To find which of 9 crystals of space group Cm reaches a mean nearest-neighbour distance of 1.925 Å within 0.020 Å, the candidates are calculated one by one with PBEsol in VASP. For all candidates, the known mean atomic mass is given in the following table.

| candidate | mean atomic mass (u) |
|---|---|
| ZrCrCN | 42.31 |
| NaAsSe2 | 63.96 |
| Ge6TeSe5 | 79.85 |
| AlGa4Sb4As | 86.78 |
| MgZnSn2O6 | 42.31 |
| MgCd7O8 | 58.70 |
| Si2Ge5C3 | 45.54 |
| Al2In3As2P3 | 64.12 |
| Al3Ga2InN6 | 34.94 |

Earlier results for crystals of space group Cm show that those with a higher mean atomic mass mostly have a larger mean nearest-neighbour distance. This guides the choice among the candidates.

First, AlGa4Sb4As is calculated, giving a mean nearest-neighbour distance of 2.575 Å.

The result is too high, so the next candidate should have a lower mean atomic mass: Si2Ge5C3, at 45.54 u, which gives 2.034 Å.

The last two results, joined by a straight line, point to a mean atomic mass of about 37.23 u. With 34.94 u, Al3Ga2InN6 comes closest of the remaining candidates. Its result is 1.923 Å.

With this result inside the tolerance, the search among crystals ends after three runs.